We wish to know the biaxial strain in the (0001) plane at which the mean nearest-neighbour distance of CoAg (R-3m) comes to 2.7300 Å, give or take 0.0030 Å. Calculations with r2SCAN, carried out in the unnamed code, will settle the question. We are restricted to the settings -0.8, 0, +0.8 and +1.6 %, since runs are possible at these and at no others.

The opening run is made at 0 %, and it returns 2.6871 Å. Our value is too low at this stage. Since stretching a crystal usually moves its atoms apart, the next setting to try is +1.6 %, and it gives 2.7300 Å. The value is now close enough to 2.7300 Å, and no further runs are needed.